Finding the share of Sn replaced by Pb that gives CoSn2 (I4/mcm) the right maximum zone-centre vibration frequency

The aim here is to find the share of Sn replaced by Pb at which the maximum zone-centre vibration frequency of CoSn2 (I4/mcm) reaches 233 cm⁻¹, within 5 cm⁻¹. Calculations with HSE06 in the unnamed plane-wave code provide the answer. Runs are available at 0, 25, 50, 75 and 100 % and at no other settings.

At 25 %, the opening run comes out at 215 cm⁻¹. That is too low, but a single run does not reveal which way to go, so a second run follows at 0 %. It gives 235 cm⁻¹. That falls inside the tolerance, which brings the search to a close. Interpolation suggests that precisely 233 cm⁻¹ corresponds to a setting of about 2.5 %.